# How the pressure can bring Si4C (C2/m) to a wanted volume per atom

The aim of this part is to find the pressure at which the volume per atom of Si4C (C2/m) reaches 14.9 Å³, to within 0.1 Å³, using PBEsol calculations in VASP. Only the settings 0, 3, 6 and 9 GPa were available for the runs.

A first run was made at 0 GPa and gave 16.1 Å³. It is known that pressure lowers the volume per atom. As the current value was too high, this pointed towards 3 GPa, and that run returned 15.6 Å³. According to a straight line through the last two points, the target lies at about 7.2 GPa. The nearest setting that can be used is 6 GPa, which gives 15.3 Å³. A linear estimate from the last two runs puts the target near 10.0 GPa, so I chose the nearest available setting, 9 GPa, where the result is 14.9 Å³. That is within the tolerance, so this run concluded the search.